For ZnBe3SeO3 (Pm), we search for the strain along [100] under uniaxial stress that yields a transverse strain of -0.41 %, allowing a deviation of 0.04 %. Each trial is a calculation with PBEsol in VASP. In answering it, we can draw only on calculations at -1.5, -0.75, +0.75 and +1.5 %, the settings at which runs are possible.

The first run, at -1.5 %, gives 0.41 %.

The result up to this point is too high. It is known that a crystal that is stretched in one direction usually shrinks across it, so the setting has to be shifted accordingly, and with -0.75 % the calculation gives 0.20 %.

The linear estimate based on the two most recent runs is about +1.43 %. Since +1.5 % is the nearest setting available, we calculate there and find -0.40 %.

The result is close enough to the target value of -0.41 % to fall within the tolerance, and the search is complete after three runs.